This section identifies which of 10 crystals of space group P4_12_12 has a band gap of 1.868 eV, within 0.200 eV. We calculated candidates one by one with HSE06@PBE in GPAW 26.7.0. All structures were first relaxed with PBE. The table lists the mean atomic mass of each candidate, which was already known.

| candidate | mean atomic mass (u) |
|---|---|
| SeO2 | 37 |
| BaPt2Te3 | 152 |
| SnF2 | 52 |
| LiAlO2 | 16 |
| BaPt2S3 | 104 |
| CO2 | 15 |
| LiGaO2 | 27 |
| BaPt2Se3 | 127 |
| TeO2 | 53 |
| SiO2 | 20 |

Earlier results for crystals of space group P4_12_12 show that those with a higher mean atomic mass mostly have a smaller band gap. We used this to guide the choice.

SeO2 was calculated first. It gives 3.405 eV. To lower the result, we chose TeO2, whose mean atomic mass is higher (53 u). This gives 3.880 eV. The result for TeO2 moved away from the target, against the rule of thumb. The mean atomic mass is not all that counts. To lower the result, we chose BaPt2S3, whose mean atomic mass is higher (104 u). This gives 1.964 eV. The result is within the tolerance, so the search ends with this crystal after three runs.